Goal: find the biaxial strain in the (001) plane at which the density of BaSrSb4O12 (P2/m) reaches 5.35 g/cm³, within 0.01 g/cm³. Calculations with MACE-MPA-0 in MACE 0.3.16 are used to answer this. Of all possible settings, only -2.25, -1.5, -0.75 and 0 % can be used in a run.

The search starts at 0 %, which gives 5.30 g/cm³. Current result is too low, and stretching a crystal usually lowers its density. That points to −0.75 %, which comes out at 5.35 g/cm³. This meets the tolerance. Search finished.